### A hunt through films with (100) faces for a target ionisation energy

Which of 13 films with (100) faces has an ionisation energy of 5.838 eV, within 0.080 eV? To find out, we calculate the ionisation energy with r2SCAN in VASP, one candidate at a time. The mean nearest-neighbour distance of every candidate is known from previous calculations. Here they are:

| candidate | crystal structure | film | mean nearest-neighbour distance (Å) |
|---|---|---|---|
| CdHgS2(100) | Pmn2_1 | 8.5 Å | 2.4920 |
| AlIn2SbAs2(100) | Imm2 | 8.5 Å | 2.5761 |
| Sr2HfSnO6(100) | I4/m | 5.7 Å | 2.0828 |
| SrBrF(100) | P4/nmm | 8.3 Å | 2.6621 |
| MgCd2S3(100) | Pmn2_1 | 8.2 Å | 2.4408 |
| TaNO(100) | P2_1/c | 4.9 Å | 1.9542 |
| Al2InP3(100) | Imm2 | 7.9 Å | 2.3649 |
| InI(100) | Cmcm | 7.1 Å | 3.1104 |
| B3P2N(100) | Imm2 | 6.0 Å | 1.6404 |
| TaAlO4(100) | C2/m | 5.8 Å | 1.8361 |
| NaAlGe(100) | P4/nmm | 8.3 Å | 2.7162 |
| AlIn2Sb3(100) | I-4m2 | 6.9 Å | 2.7613 |
| Hf2N2O(100) | C2/m | 17.7 Å | 2.0894 |

Earlier results for films with (100) faces offer a useful guide: those with a larger mean nearest-neighbour distance mostly have a lower ionisation energy.

The first candidate is AlIn2SbAs2(100), with an ionisation energy of 5.092 eV. The value lies below the target. A crystal with a smaller mean nearest-neighbour distance should help, so Al2InP3(100) (2.3649 Å) is next, giving 5.875 eV. That matches the target of 5.838 eV, so this crystal is the one the search was after.